Problem: which of 12 crystals that contain indium has a minimum direct gap of 0.580 eV, within 0.090 eV? I calculate the minimum direct gap with SCAN in VASP, one candidate at a time. I took the crystal structures from earlier relaxations with PBEsol.

Known in advance is the mean atomic mass of each candidate, as follows.

| candidate | structure | mean atomic mass (u) |
|---|---|---|
| YSc3In3N7 | R3m | 48 |
| AlInAs2 | Pmn2_1 | 73 |
| Ga3In2N5 | R3m | 51 |
| GaInAsP | Pmm2 | 73 |
| In3As2P | P3m1 | 88 |
| ScInN2 | R-3m | 47 |
| AlGaInP3 | Pmm2 | 51 |
| ScInN2 | R3m | 47 |
| Sr2NbInO6 | P4/mmm | 48 |
| Y2Sc2InN5 | R3m | 45 |
| Mg2Al3InO8 | Cm | 27 |
| Sc2AlIn2N5 | R3m | 42 |

I choose using a trend from earlier results for crystals that contain indium: where the mean atomic mass is higher, the minimum direct gap is mostly smaller.

I begin with Mg2Al3InO8 and get a minimum direct gap of 3.756 eV.

To bring the value down I need a higher mean atomic mass, so I calculate GaInAsP (73 u) and find 0.602 eV.

This crystal meets the requirement, and the search ends.